Finding the biaxial strain in the (010) plane that gives TaWMo2Se8 (Pmm2) a chosen mean nearest-neighbour distance

The aim here is a mean nearest-neighbour distance of 2.554 Å for TaWMo2Se8 (Pmm2), to within 0.001 Å, by adjusting the biaxial strain in the (010) plane. Each trial is a calculation with PBE+D3(BJ) in VASP. Only the following settings can be computed: 0, +1, +2 and +3 %.

Starting at 0 %, the calculation returns 2.541 Å. It is known that stretching a crystal usually moves its atoms apart. Because the result obtained so far is too low, the next run uses +1 %, and it yields 2.547 Å.

The last two points, joined by a straight line, suggest about +2.2 %. So the next run is at +2 %, the nearest setting, with a result of 2.554 Å. This is close enough to the target of 2.554 Å, so the search stops after three runs.